Finding the share of Ge replaced by Si at which Ge (diamond) reaches a target maximum zone-centre vibration frequency

Which share of Ge replaced by Si gives Ge (diamond) a maximum zone-centre vibration frequency of 357.90 cm⁻¹, within 20.00 cm⁻¹? Runs with LDA in GPAW 26.7.0 are carried out until this is settled. Calculations can be carried out only at the following settings: 0, 25, 50, 75 and 100 %.

Starting at 0 %, the value comes out as 293.20 cm⁻¹.

An extreme setting was tried first. Its result falls short of the target, which leaves settings on one side only. Next: 25 %, with 399.41 cm⁻¹.

Since 0 % and 25 % are neighbouring settings whose results bracket the target of 357.90 cm⁻¹, and neither result is within the tolerance, no available setting satisfies the condition. The nearest result is 399.41 cm⁻¹, obtained with 25 %. By linear interpolation the target corresponds to about 15 %.